Which of 14 crystals of three elements has an effective hole mass of 0.586 mₑ, within 0.050 mₑ? To find out, we calculate the effective hole mass for one candidate after another with PBE+D3(BJ) in VASP.

From previous calculations we already know the band gap of each candidate. These values are listed here.

| candidate | band gap (eV) |
|---|---|
| Mo2Se3S (P2_1/m) | 0.69 |
| Hf3Se2S4 (P-3m1) | 0.49 |
| Sn3SeS5 (R3) | 1.04 |
| Zn4S3O (Cm) | 0.79 |
| MoTeSe (P-6m2) | 0.59 |
| MoSeS (C2/m) | 0.75 |
| SiGeN2 (R3m) | 1.72 |
| Ag2TeO3 (Pma2) | 1.33 |
| Ag3AuI4 (P3m1) | 0.99 |
| AsPO4 (Pnma) | 4.62 |
| ZrIN (Pmmn) | 1.25 |
| YIO (P4/nmm) | 3.41 |
| Zn2TeSe (P3m1) | 0.53 |
| SbSBr (Pnma) | 1.62 |

Earlier results for crystals of three elements show that those with a larger band gap mostly have a larger effective hole mass, and this guides which candidate to try next.

The search begins with Zn2TeSe, at 0.218 mₑ. Because the result is too low, we choose Ag3AuI4 next, whose band gap of 0.99 eV is larger. Its value is 0.697 mₑ. A straight line through the last two results puts the target at a band gap of about 0.88 eV. Of the remaining candidates, Zn4S3O comes nearest with 0.79 eV, and it gives 0.394 mₑ. The search is closed without a match. In the course of three runs, the computed results and the search rule together indicated that the crystal we want should have a band gap between 0.79 eV and 0.99 eV, yet none of the candidates still left to try has a band gap in that span. The closest we came was with Ag3AuI4, at 0.697 mₑ.